Among 10 crystals of space group Pm that contain germanium, we looked for one with a longitudinal speed of sound of 5.58 km/s, within 0.10 km/s. The longitudinal speed of sound was calculated with SevenNet-l3i5 in SevenNet 0.13.0, candidate by candidate. The mean atomic mass was already known for every candidate. It is listed below.

| candidate | mean atomic mass (u) |
|---|---|
| TiNiMo2Ge8 | 73.3 |
| ZrHfGeSnO8 | 49.1 |
| Pd4Si3Ge | 72.8 |
| PdPt3Ge4 | 122.8 |
| ZrSi3Ge2C2 | 43.1 |
| Si3GeSn2N8 | 36.2 |
| VNi2Pd3Si2Ge | 68.5 |
| NiPt3Si3Ge | 100.1 |
| Ni6Ir2Si7Ge | 62.9 |
| CoPt3Ge4 | 116.8 |

Among crystals of space group Pm that contain germanium, a higher mean atomic mass had mostly gone with a lower longitudinal speed of sound in earlier results. We used this to choose.

We started with CoPt3Ge4. It gave 3.84 km/s.

Too low. The next candidate needed a lower mean atomic mass. TiNiMo2Ge8 had 73.3 u and gave 4.59 km/s.

The value fell short, so we moved to a lower mean atomic mass. ZrHfGeSnO8, at 49.1 u, gave 6.87 km/s.

A straight line through the last two results put the target at a mean atomic mass of about 62.8 u. Of the crystals left, Ni6Ir2Si7Ge came nearest, with 62.9 u. It gave 5.54 km/s.

This crystal met the target of 5.58 km/s. The search ended.